At what share of In replaced by Ga does the density of InAs (zinc blende) reach 5.270 g/cm³, within 0.010 g/cm³? Calculations with PET-OMat-S in UPET 0.3.1 answer this. The available settings are 0, 25, 50, 75 and 100 %. No others can be computed.

We start at 0 % and get 5.308 g/cm³. The result is too high, and the first run sat at the edge of the range. So only one direction is left. Running 50 % gives 5.201 g/cm³. A linear estimate from the last two points gives about 18 %. We run the closest available setting, 25 %, and get 5.266 g/cm³. This meets the target, 5.270 g/cm³, within the tolerance. The search took three runs.